**Search for the biaxial strain in its plane at which HfPt3Se8 (single layer) reaches a target electron affinity**

Runs with PBEsol in VASP determine at which biaxial strain in its plane the electron affinity of HfPt3Se8 (single layer) comes to 4.65 eV, within 0.01 eV. No settings other than 0, +0.8, +1.6 and +2.4 % are available for runs.

Starting at 0 % gives 4.62 eV. Run one, at the limit of the range, gave too low a value, which leaves the settings on one side. Of these, +1.6 % is next and yields 4.69 eV. Taking the last two runs as a straight line, the target falls at about +0.69 %. The closest setting available, +0.8 %, yields 4.65 eV. The result is within the tolerance, and the search stops.

For reference, the complete sequence of runs is tabulated below.

```
strain (%)  electron affinity (eV)
0                             4.62
1.6                           4.69
0.8                           4.65
```